### ScN (rock salt): thickness of a film with (001) faces required for a target mean nearest-neighbour distance

The question is at which thickness of a film with (001) faces the mean nearest-neighbour distance of ScN (rock salt) reaches 2.2079 Å, within 0.0040 Å. Calculations with PBEsol in VASP answer it. Runs could be performed at 4.5, 9, 13.5 and 18 Å and at no other settings.

The search starts at 9 Å, which gives 2.1745 Å. The value is too low, but one run cannot show the direction. A second run at 13.5 Å gives 2.1954 Å. The step moved toward the target without reaching it. Going further, to 18 Å, gives 2.2055 Å. This falls within the tolerance, which concludes the search.